**Screening crystals that contain tantalum by formation energy**

Among 10 crystals that contain tantalum, we seek one whose formation energy is -0.36 eV/atom within 0.07 eV/atom, calculating candidates one by one with vdW-DF-cx in SIESTA. The mean atomic mass is already known for every candidate and is listed in the following table.

| candidate | mean atomic mass (u) |
|---|---|
| Ta3Au (Pm-3n) | 184.95 |
| TaWC (P3m1) | 125.60 |
| Rb3TaO8 (I-42m) | 47.11 |
| TaSbS5 (Amm2) | 66.14 |
| TiTa2Mo2Se10 (P3m1) | 92.76 |
| TaRhWMo (F-43m) | 140.91 |
| TaSn2BiO6 (R-3) | 72.33 |
| HfTaSe4 (P2/m) | 112.55 |
| Ti3TaSi3Ge (Pm) | 60.18 |
| TaWTe2S2 (Cm) | 114.02 |

Among crystals that contain tantalum, a higher mean atomic mass has generally gone together with a higher formation energy in earlier results. The search makes use of this. We begin with TaSn2BiO6, which gives -1.97 eV/atom. To raise the result, a candidate with a higher mean atomic mass is needed, and TaRhWMo (140.91 u) is calculated next, giving -0.04 eV/atom. A linear estimate places the target at a mean atomic mass of about 129.54 u, and the remaining candidate nearest to it is TaWC, whose mean atomic mass is 125.60 u. Its result is -0.41 eV/atom. The result agrees with the target of -0.36 eV/atom to within the tolerance, so this crystal is the one required.